### Locating the strain along [100] under uniaxial stress that yields a desired mean nearest-neighbour distance for TiNbO4 (Imm2)

We determine the strain along [100] under uniaxial stress at which TiNbO4 (Imm2) attains a mean nearest-neighbour distance of 1.889 Å to within 0.001 Å, using PBEsol in VASP. Runs can be carried out only at -0.8, 0, +0.8 and +1.6 %, with no intermediate settings.

At +1.6 %, the initial calculation yields 1.884 Å. The first run used a setting at one end of the available range and gave a value below the target, so only settings on one side remain. The next run, at +0.8 %, gives 1.886 Å. Right direction, insufficient step: we continue to 0 % and obtain 1.890 Å. The search is complete after three runs, since this value matches the target within the tolerance.